I searched for the share of Se replaced by S that gives Pb2TeSe (P4/mmm) a lattice parameter c of 6.2279 Å, accepting a deviation of 0.0040 Å. All runs used PBEsol with the unnamed code. Runs are possible at 0, 25, 50, 75 and 100 % and at no other settings.

At 50 %, the calculation gives 6.2495 Å. That is too high, and a single run does not show which way to go, so the next run was at 100 %. It gave 6.2104 Å. A straight line through the last two runs reaches the target at about 78 %. The nearest available setting is 75 %, which gave 6.2290 Å. This lies within the tolerance, so the search ends here.

Below is a summary of every run mentioned above, listed in the order in which it was made.

| share replaced (%) | c (Å) |
|---|---|
| 50 | 6.2495 |
| 100 | 6.2104 |
| 75 | 6.2290 |